The task is to identify, among 15 oxygen vacancies, one with a defect formation energy of 4.15 eV within 0.20 eV. Calculations with PBEsol in CP2K 2026.2 are carried out for one candidate at a time. Earlier calculations provide the outward shift of the neighbours for every candidate, as set out in the following table.

<table>
<tr><th>candidate</th><th>crystal structure</th><th>defect</th><th>mean outward shift of neighbours (Å)</th></tr>
<tr><td>LiBO2</td><td>P2_1/c</td><td>O vacancy (3-fold site), cell of 31 atoms</td><td>-0.30</td></tr>
<tr><td>Hf2SiGeO8</td><td>I-4</td><td>O vacancy (next to 1 Ge), cell of 23 atoms</td><td>-0.37</td></tr>
<tr><td>Si3GeO8</td><td>P1</td><td>O vacancy (site 2 of 8), cell of 23 atoms</td><td>-0.19</td></tr>
<tr><td>SrO</td><td>rock salt</td><td>O vacancy, cell of 31 atoms</td><td>0.07</td></tr>
<tr><td>GeO2</td><td>Pa-3</td><td>O vacancy, cell of 23 atoms</td><td>0.00</td></tr>
<tr><td>SrW2O6</td><td>C2/m</td><td>O vacancy (site 1 of 2), cell of 26 atoms</td><td>-0.03</td></tr>
<tr><td>Hf3GeO8</td><td>C2</td><td>O vacancy (site 4 of 4), cell of 23 atoms</td><td>-0.29</td></tr>
<tr><td>ZrHf3O8</td><td>I-42m</td><td>O vacancy (next to 1 Hf and 1 Zr), cell of 23 atoms</td><td>-0.06</td></tr>
<tr><td>Ta2O5</td><td>Pbam</td><td>O vacancy (site 1 of 3), cell of 27 atoms</td><td>0.00</td></tr>
<tr><td>SiO2</td><td>P3_221</td><td>O vacancy, cell of 26 atoms</td><td>-0.29</td></tr>
<tr><td>RuO2</td><td>P4_2/mnm</td><td>O vacancy, cell of 23 atoms</td><td>-0.02</td></tr>
<tr><td>IrO2</td><td>P4_2/mnm</td><td>O vacancy, cell of 23 atoms</td><td>-0.14</td></tr>
<tr><td>Sc2GaInO6</td><td>P-3m1</td><td>O vacancy (next to 3 Ga and 1 Sc), cell of 29 atoms</td><td>0.29</td></tr>
<tr><td>TiIrO4</td><td>Cmmm</td><td>O vacancy (next to 1 Ir and 2 Ti), cell of 23 atoms</td><td>-0.05</td></tr>
<tr><td>PdN2O6</td><td>–</td><td>O vacancy (site 1 of 3), sheet, cell of 35 atoms</td><td>0.02</td></tr>
</table>

The choice among the candidates draws on earlier results for oxygen vacancies, in which those with a larger outward shift of the neighbours mostly have a lower defect formation energy.

The search started from the O vacancy in Si3GeO8, for which the calculated defect formation energy is 3.93 eV. As the value is too low, the search moved to a smaller outward shift of the neighbours, taking the O vacancy in Hf3GeO8 (-0.29 Å). The outcome was 4.16 eV. This crystal meets the requirement, and the search is accordingly closed.